At which biaxial strain in the (0001) plane does the mean nearest-neighbour distance of Si3Ge (R3m) reach 2.3733 Å, within 0.0010 Å? Calculations with PBEsol in GPAW 26.7.0 answer this. Only the settings -1.5, -0.75, 0, +0.75 and +1.5 % are available for calculation.

The search opens at 0 % with a result of 2.3662 Å. The current value is too low. It is known that stretching a crystal usually moves its atoms apart, so the search shifts to +1.5 % and finds 2.3786 Å.

A straight line through the last two runs reaches the target at about +0.86 %. The nearest available setting is +0.75 %, and it gives 2.3726 Å. This result lies close enough to the target of 2.3733 Å, and the search ends after three runs.